Controlling the transverse speed of sound of ZnTe (zinc blende) with the share of Zn replaced by Hg: a worked exercise

The transverse speed of sound of ZnTe (zinc blende) depends on the share of Zn replaced by Hg. We look for the share of Zn replaced by Hg at which it equals 1.44 km/s, within 0.04 km/s. All runs use PBEsol in Quantum ESPRESSO 7.5. Runs are possible only at the settings 0, 25, 50, 75 and 100 %.

At 50 %, the calculation gives 1.59 km/s. The value exceeds the target. We do not yet know the direction of change, so a second run is made at 100 %. The result is 1.32 km/s. The linear estimate is 78 %. Of the available settings, 75 % is nearest. It yields 1.44 km/s. The value matches the target within the tolerance. The search is complete after three runs.